Which biaxial strain in the (0001) plane brings the density of MnFe2Ni9 (P-3m1) to its target value

Using PBEsol in VASP 6.6.1, we searched for the biaxial strain in the (0001) plane that brings the density of MnFe2Ni9 (P-3m1) to 8.919 g/cm³, with a tolerance of 0.020 g/cm³. Our runs are restricted to -1.5, -0.75, 0, +0.75 and +1.5 %, which means any answer must come from among these points.

A first run at 0 % yielded 9.007 g/cm³. Since stretching a crystal usually lowers its density, and the value found so far was too high, the search shifted to +1.5 %, where the result was 8.816 g/cm³. From a linear estimate based on the last two runs we expected the target at about +0.69 %, so we ran at +0.75 %, the closest setting available, and obtained 8.911 g/cm³. Since this is within the tolerance, the search was complete.

For reference, every run mentioned above is collected in the following table in the order it was carried out.

| strain (%) | density (g/cm³) |
|---|---|
| 0 | 9.007 |
| 1.5 | 8.816 |
| 0.75 | 8.911 |